The aim is to find, among 9 crystals of space group P-3m1 that contain nitrogen, one with a mean nearest-neighbour distance of 2.42 Å, within 0.01 Å. Candidates are calculated one after another with r2SCAN+SOC in the unnamed code. The mean atomic mass is already known for every candidate:

\begin{tabular}{lr}
\hline
candidate & mean atomic mass (u) \\
\hline
LaIn2N3 & 68.43 \\
Zr3C2N & 51.95 \\
VMo3N4 & 49.35 \\
TaMo3N4 & 65.60 \\
Ti3C2N & 30.27 \\
TiMo3N4 & 48.97 \\
HfTi2N3 & 52.71 \\
WMo3N4 & 65.96 \\
Hf3C2N & 95.58 \\
\hline
\end{tabular}

Previous results for crystals of space group P-3m1 that contain nitrogen suggest a link: a higher mean atomic mass mostly comes with a larger mean nearest-neighbour distance. The choice of candidates follows this.

The first candidate is Ti3C2N. Its mean nearest-neighbour distance comes out as 2.13 Å.

That is too low, so the next candidate has a higher mean atomic mass: LaIn2N3, with 68.43 u. It gives 2.42 Å.

This is the crystal the search was aiming for.